NiPdGe2 (P2_1/m): lattice parameter b controlled by share of Ge replaced by Ga

This entry determines the share of Ge replaced by Ga at which the lattice parameter b of NiPdGe2 (P2_1/m) reaches 3.460 Å, within 0.006 Å, using r2SCAN calculations in the unnamed code. The data cover the settings 0, 6.25, 12.5 and 25 % and no others.

A first calculation at 6.25 % returns 3.487 Å. Too high, and with only one point the trend is unknown. A run at 0 % gives 3.517 Å. The last two runs, joined by a straight line, point to roughly 11.9 %. 12.5 % is the closest setting available and yields 3.460 Å. That result meets the target of 3.460 Å within the tolerance, so no further runs are needed.

The table below gives every run in the sequence in which it was performed.

```
share replaced (%)  b (Å)
6.25                3.487
0                   3.517
12.5                3.460
```